## Data on CoRu3Mo3 (R3m): biaxial strain in the (0001) plane and the resulting volume per atom

The volume per atom of CoRu3Mo3 (R3m) is to be brought to 13.8 Å³, within 0.1 Å³, by adjusting the biaxial strain in the (0001) plane. Each setting is calculated with PBEsol using the unnamed code. Calculations are available only at the following settings: -1.5, 0, +1.5 and +3 %.

The search begins at -1.5 %, which gives 13.5 Å³. It is known that stretching a crystal usually gives it more volume. With the current value too low, the next run therefore uses +1.5 % and returns 14.1 Å³. A linear estimate from the last two runs puts the target at about 0.0 %. The closest setting available is 0 %, and it gives 13.8 Å³. The result agrees with the target of 13.8 Å³ within the tolerance, so the search stops here.